For 10 crystals that contain phosphorus, the maximum zone-centre phonon frequency without LO shift is not yet known. The crystal that reaches 324.46 cm⁻¹, within 2.00 cm⁻¹, is located by calculating the candidates successively with PET-OMat-S in UPET.

The mean nearest-neighbour distance of each candidate, known from earlier calculations, is listed in the table below.

| candidate | structure | mean nearest-neighbour distance (Å) |
|---|---|---|
| GaSb2AsP2 | Imm2 | 2.58 |
| InCuPI | I2_12_12_1 | 2.46 |
| Mg2PCl | P-6m2 | 2.60 |
| CsZr2P2 | I4/mmm | 2.90 |
| Ga5As2P3 | Cm | 2.40 |
| In5As2P3 | I-4m2 | 2.61 |
| Nb4Pt3P8 | P-4m2 | 2.53 |
| Ca2ZnP2 | I4/mmm | 2.48 |
| Ga7As5P2 | R3m | 2.44 |
| Al2In3Sb3P2 | Imm2 | 2.63 |

Among crystals that contain phosphorus, a larger mean nearest-neighbour distance has generally gone together with a lower maximum zone-centre phonon frequency without LO shift in earlier results, and the search makes use of this.

The first candidate is Ca2ZnP2, for which the maximum zone-centre phonon frequency without LO shift comes out as 408.48 cm⁻¹.

Since the value is too high, CsZr2P2 is calculated next, its mean nearest-neighbour distance (2.90 Å) being larger. The result is 325.65 cm⁻¹.

Since this result is within the tolerance, the crystal in question is the one looked for.